Goal: a density of states near the Fermi level of 0.735 states/eV per atom (within 0.009 states/eV per atom) for LaAu2 (P6/mmm), reached by changing the thickness of a film with (10-11) faces. Calculations were done with PBEsol in SIESTA. Structure relaxation had been done in advance, with r2SCAN. Calculations could be set up at 5.4, 8.1, 10.8 and 13.5 Å and at no other settings.

At 13.5 Å, the first calculation gave 0.784 states/eV per atom. After the first run at the end of the range gave too high a value, the only settings left were on one side of it. We ran 8.1 Å next. The result was 0.731 states/eV per atom. The target was met at 8.1 Å with 0.731 states/eV per atom.